Candidates with a given density from crystals that contain scandium

This section looks for a crystal among 13 crystals that contain scandium whose density is 4.2 g/cm³, within 0.1 g/cm³. Candidates are calculated one after another with PBEsol in SIESTA.

The mean atomic mass is already known for every candidate and is listed below.

| candidate | structure | mean atomic mass (u) |
|---|---|---|
| YScInN3 | Imm2 | 48.45 |
| ScPO4 | I4_1/amd | 23.32 |
| ScInN2 | P4/nmm | 46.95 |
| Sc2AlIn3N6 | P1 | 45.45 |
| La2ScAlO6 | R-3 | 44.58 |
| ScN | rock salt | 29.48 |
| BaScGeF | P4/nmm | 68.48 |
| LaScAs2O8 | I-4m2 | 38.48 |
| MgScTlAg | F-43m | 95.38 |
| ScAl2InN4 | R3m | 33.72 |
| NaScTeS | R3m | 56.90 |
| ScAlO3 | cubic perovskite | 23.99 |
| Ba2ScTaO6 | Fm-3m | 59.66 |

Earlier results for crystals that contain scandium show that those with a higher mean atomic mass mostly have a higher density. This guides the choice of candidates.

Starting with YScInN3, the calculation gives 6.3 g/cm³. Since the value is above the target, a candidate with a lower mean atomic mass is chosen: ScPO4, at 23.32 u. Its result is 3.7 g/cm³. Following a straight line through the previous two results, a mean atomic mass of about 28.15 u should hit the target. The candidate nearest to that is ScN (29.48 u), giving 4.4 g/cm³. The last two results, joined by a straight line, point to a mean atomic mass near 27.72 u. Next is ScAlO3, whose mean atomic mass of 23.99 u is the closest remaining. The result is 4.2 g/cm³. Here the search is complete. This is the crystal that matches 4.2 g/cm³.